**The thickness of a film with (001) faces that gives TiO2 (Pnma) a chosen mean nearest-neighbour distance**

For TiO2 (Pnma), the aim is to locate the thickness of a film with (001) faces at which the mean nearest-neighbour distance equals 1.8487 Å within 0.0009 Å. The runs below were done with PBE in the unnamed plane-wave code. For this question the available runs cover 4.5, 9, 13.6 and 18.1 Å only.

At 13.6 Å, the starting point, the calculation yields 1.8516 Å. This is too high, and since a single run does not show which way to go, a second one is made at 4.5 Å, giving 1.8658 Å. This went the wrong way. At 18.1 Å, on the other side, the result is 1.8482 Å. The target of 1.8487 Å is met at 18.1 Å, where the value is 1.8482 Å, after three runs in total.